This section describes a search for the pressure that brings the Fermi velocity of TiSi (Cmmm) to 4.81 ×10⁵ m/s, within a tolerance of 0.02 ×10⁵ m/s. All runs used LDA in CP2K 2026.2. Runs could be performed only at 0, 2.5, 5 and 7.5 GPa.

At 0 GPa, the first calculation yields 4.47 ×10⁵ m/s. Because the first run was made at an extreme setting and its value came out too low, the search can move in one direction only. With 2.5 GPa, the result is 4.59 ×10⁵ m/s. A straight line through the last two runs reaches the target at about 7.1 GPa. The nearest available setting is 7.5 GPa, which gives 4.81 ×10⁵ m/s. That result lies within the tolerance, so the search stops after three runs.